MnCoNi2 (Pmmm): strain along [100] under uniaxial stress needed for a given mean nearest-neighbour distance

Looking for the strain along [100] under uniaxial stress that gives MnCoNi2 (Pmmm) a mean nearest-neighbour distance of 2.3981 Å (within 0.0050 Å). Using PBEsol in VASP 6.6.1. The available settings are -3, -2, -1 and 0 %. Nothing in between can be run.

Started at −2 %. Result: 2.4129 Å.

Value too high at this point. Stretching a crystal usually moves its atoms apart, so we try −3 % next. The run gives 2.3883 Å.

No setting meets the target. The target of 2.3981 Å lies between the results for −3 % and −2 %. Neither result is within the tolerance. The closest is −3 %, with 2.3883 Å. A straight line between the two results reaches 2.3981 Å at about −2.6 %.